**Adjusting pressure to set the density of FeSi (P2_13)**

This search determines the pressure that brings the density of FeSi (P2_13) to 6.35 g/cm³, within 0.02 g/cm³. Calculations use PET-OMat-S and are performed in UPET 0.3.1. Runs are available only at the following settings: 0, 4, 8 and 12 GPa.

The first run is made at 8 GPa and gives 6.56 g/cm³. As pressure raises the density, a value that is too high indicates on which side to continue. The next run uses 4 GPa and yields 6.45 g/cm³.

The last two results, joined by a straight line, put the target near 0.4 GPa. The run is made at 0 GPa, the closest available setting, and gives 6.34 g/cm³. This value lies within the tolerance around the target of 6.35 g/cm³, so the search stops here.

All runs described above are listed below in order of execution.

```
pressure (GPa)  density (g/cm³)
8                          6.56
4                          6.45
0                          6.34
```